### Search for the biaxial strain in the (0001) plane that gives TiTaSi2 (R-3m) a target density

At which biaxial strain in the (0001) plane does TiTaSi2 (R-3m) have a density of 7.014 g/cm³? A deviation of up to 0.005 g/cm³ is accepted. The search uses PBE calculations run in VASP. No runs can be made at settings other than -1, 0, +1 and +2 %.

The first run is made at 0 %. It gives 7.059 g/cm³. The current value is too high. It is known that stretching a crystal usually lowers its density. The next setting is chosen on that basis. The run uses +1 %. It gives 7.028 g/cm³. The direction was right. The step was too short. A run at +2 % follows and gives 7.011 g/cm³. This value is within the tolerance around the target of 7.014 g/cm³. The search is complete after three runs.